**Search among crystals of space group I-42m for a target formation energy**

The aim is to find, among 12 crystals of space group I-42m, one with a formation energy of -2.719 eV/atom, within 0.050 eV/atom. Candidates are calculated one by one with PBEsol in the unnamed plane-wave code.

The table lists the volume per atom of every candidate, taken from earlier calculations.

| candidate | volume per atom (Å³) |
|---|---|
| AlCd2AgSe4 | 26.04 |
| ZnAu2SnTe4 | 30.91 |
| Zn2AlCuTe4 | 27.36 |
| In4SnPb3 | 28.26 |
| MgCd3S4 | 24.13 |
| ZnAu2SnSe4 | 25.54 |
| TiCdCu2S4 | 19.50 |
| LaLuGa2O6 | 11.13 |
| Cs3NbO8 | 18.55 |
| NaGa2CuTe4 | 29.95 |
| ZnAu2SnS4 | 22.09 |
| Cu2ZnSnSe4 | 22.65 |

Trend from earlier results, limited to crystals of space group I-42m: larger volume per atom, mostly higher formation energy. Candidates are picked accordingly. First calculated: Zn2AlCuTe4, at -0.346 eV/atom. The value is above the target, so LaLuGa2O6 comes next. Its volume per atom, 11.13 Å³, is smaller, and its result is -2.687 eV/atom. This is the crystal sought, and the search ends.